**Finding the pressure that gives AlZnInO4 (R3m) a target volume per atom**

For AlZnInO4 (R3m), the volume per atom should come to 11.64 Å³, within 0.03 Å³. Calculations with PBE in the unnamed plane-wave code determine the pressure needed. Calculations are available only at the following settings: -1, 0, 0.3, 0.7, 3, 5, 7.5 and 10 GPa.

A first calculation at 0 GPa yields 11.59 Å³. So far the result is too low. It is known that pressure lowers the volume per atom. The search therefore continues with -1 GPa and obtains 11.66 Å³. Here the result meets the tolerance, and the search ends.